This entry seeks, among 11 crystals that contain magnesium, one with a band gap of 4.0 eV, within 0.2 eV. The band gap is calculated for one candidate at a time with mBJ in VASP. All structures were first relaxed with r2SCAN.

The mean atomic mass of each candidate is already known:

| candidate | structure | mean atomic mass (u) |
|---|---|---|
| MgTi2ZnO6 | R3 | 28.1 |
| MgHg2O3 | P3m1 | 78.9 |
| MgCdO2 | Pmmn | 42.2 |
| Mg3Zn2CdS6 | Pm | 42.4 |
| KMgNiIO6 | P312 | 34.5 |
| MgZn4O5 | P3m1 | 36.6 |
| MgZn3Cd4O8 | P1 | 49.9 |
| CaMgO2 | Pmmn | 24.1 |
| Mg2Pb | antifluorite | 85.3 |
| Mg3CdS4 | C2/m | 39.2 |
| Mg2Zn2CdO5 | R3m | 37.2 |

Earlier results for crystals that contain magnesium show that those with a higher mean atomic mass mostly have a smaller band gap. This guides the choice among the candidates.

A first calculation, for Mg2Pb, yields 0.2 eV. The value is below the target. A candidate with a lower mean atomic mass, Mg3Zn2CdS6 at 42.4 u, gives 3.7 eV. Linear estimate: a mean atomic mass near 38.7 u. The closest remaining candidate is Mg3CdS4, at 39.2 u, with a result of 3.1 eV. The result for Mg3CdS4 moved away from the target, against the rule of thumb, so the mean atomic mass is not all that counts. With the result too low, MgTi2ZnO6 is chosen for its lower mean atomic mass of 28.1 u. It returns 4.1 eV. With this result, the crystal sought has been found, and the search stops after four runs.